Goal: the pressure at which the change in volume per atom of ZrN (rock salt) reaches −1.44 %, within 0.10 %. Calculations with PBE in SIESTA 5.4.2 answer this. The available settings are limited to 2, 4, 6 and 8 GPa.

We start at 8 GPa and obtain −2.92 %. Since the first run, at an extreme setting, came out too low, settings on only one side are left. Next: 6 GPa, giving −2.20 %. A linear estimate from the last two runs puts the target near 3.9 GPa. We run at 4 GPa, the closest available setting, and get −1.49 %. The target, −1.44 %, is met within tolerance. Search complete.

The runs described above are collected below in the order they were carried out.

```
pressure (GPa)  change in volume (%)
8                              −2.92
6                              −2.20
4                              −1.49
```